## Selection of crystals with the half-Heusler structure by volume per atom

For 9 crystals with the half-Heusler structure, the volume per atom is calculated successively with AM05 in Quantum ESPRESSO 7.5 until one is found with a value of 16.24 Å³, within 0.10 Å³. The following table lists the candidates together with their mean atomic mass, which is already known.

```
candidate  mean atomic mass (u)
LiZnAs                    49.08
HfPdSi                   104.33
ZrPdSi                    75.24
ZrCoBi                   119.71
BaClF                     63.93
LiZnP                     34.43
TiPdSi                    60.79
VOsSb                    120.98
SrHF                      35.88
```

Among crystals with the half-Heusler structure, previous calculations indicate that a higher mean atomic mass generally accompanies a larger volume per atom. The search is directed accordingly.

The search begins with LiZnAs, for which the calculation gives 16.97 Å³.

Since the value exceeds the target, the search turns to a crystal with a lower mean atomic mass, namely SrHF (35.88 u). The result is 16.24 Å³.

Accordingly, this is the crystal sought, and no further candidates need to be examined.